**Finding the pressure that gives Ga2Pt (antifluorite) its target mean nearest-neighbour distance**

Task for Ga2Pt (antifluorite): tune the pressure until the mean nearest-neighbour distance hits 2.572 Å, within 0.002 Å. All runs use PET-OMat-S in UPET 0.3.1. The only settings we can calculate are 0, 2, 4 and 6 GPa.

We start at 0 GPa and get 2.607 Å. So far the value is too high, and pressure usually brings the atoms closer together. This points to 2 GPa as the next setting. It gives 2.588 Å. From the last two runs a straight line gives roughly 3.7 GPa. We take 4 GPa as the nearest setting. Result: 2.573 Å. The value is close enough to 2.572 Å, so the search closes after three runs.